# Choosing the pressure for a target minimum optical phonon frequency in Ti3AlN (Pm-3m)

For Ti3AlN (Pm-3m), we search for the pressure that gives a minimum optical phonon frequency of 129 cm⁻¹, with a tolerance of 1 cm⁻¹. The calculations use PBEsol in VASP. You can pick from 0, 1.5, 3 and 6 GPa, and no other settings are possible for the runs.

Starting at 3 GPa, we obtain 125 cm⁻¹. That is too low. One run does not tell us which way to go, so we make a second run at 1.5 GPa, which gives 123 cm⁻¹. Fitting a straight line to the last two points gives about 6.0 GPa. The closest setting we can use is 6 GPa, with a result of 129 cm⁻¹. This is within the tolerance of the target, so the search stops here.